For GaP (zinc blende), we vary the share of P replaced by N until the volume per atom matches 16.2 Å³ to within 0.4 Å³, calculated with PBEsol in VASP 6.6.1. The accessible settings are restricted to 0, 25, 50, 75 and 100 %.

Starting from 100 %, the calculation gives 11.4 Å³. The opening run at the edge of the range produced a value that is too low. With one side excluded, the search continues at 50 %, which yields 15.4 Å³.

The step was too small, though correctly directed. The next run, at 0 %, gives 20.1 Å³. The runs at 0 % and 50 % enclose the target. An intermediate run at 25 % returns 17.6 Å³. Neither 25 % nor 50 %, which are neighbours in the set of available settings, reaches the target of 16.2 Å³ within the tolerance, although their results lie on opposite sides of it. 50 % gives the closest value, 15.4 Å³. A linear estimate places the target at roughly 41 %.